Matching a set minimum direct gap across crystals that contain gallium

This entry searches 13 crystals that contain gallium for a minimum direct gap of 3.05 eV. A deviation of 0.10 eV is accepted. Each candidate is calculated in turn with MS-PBEl in VASP.

Earlier calculations give the volume per atom of each candidate. The table lists these values.

\begin{tabular}{lr}
\hline
candidate & volume per atom (Å³) \\
\hline
AlGa2Ag3O6 (C2/m) & 11.910 \\
LiGaSe2 (I-42d) & 24.058 \\
GaB2As3 (Imm2) & 16.504 \\
GaB2Sb3 (Imm2) & 21.460 \\
Ga2O3 (R-3c) & 9.908 \\
AlGa2Cu3O6 (C2/m) & 10.843 \\
GaCuSe2 (I-42d) & 22.166 \\
Li3AlGa2O6 (P-31m) & 8.954 \\
CaGaAsO (P6\_3mc) & 19.508 \\
GaCuS2 (I-42d) & 18.923 \\
ScZnGaO4 (R3m) & 11.608 \\
GaB2P3 (Imm2) & 14.200 \\
GaAgSe2 (I-42d) & 25.292 \\
\hline
\end{tabular}

This search draws on earlier results for crystals that contain gallium. In those, the minimum direct gap was mostly smaller when the volume per atom was larger. The next candidate is chosen accordingly. First, GaB2P3 is calculated. It gives 1.15 eV. The result falls short. Next comes Li3AlGa2O6, with a smaller volume per atom of 8.954 Å³. The calculation gives 5.02 eV. If the last two results are joined by a straight line, the target corresponds to a volume per atom of roughly 11.624 Å³. Among those not yet calculated, ScZnGaO4 (11.608 Å³) is nearest, and the result is 2.57 eV. The linear estimate from the last two results is a volume per atom of roughly 11.088 Å³. AlGa2Cu3O6, with 10.843 Å³, is the closest of those left, and its result is 1.31 eV. The step to AlGa2Cu3O6 went the wrong way. The rule of thumb does not always hold. The volume per atom is one factor among others. A result that is too low calls for a smaller volume per atom. The candidate Ga2O3 has 9.908 Å³. It yields 3.09 eV. This crystal is the one that was looked for.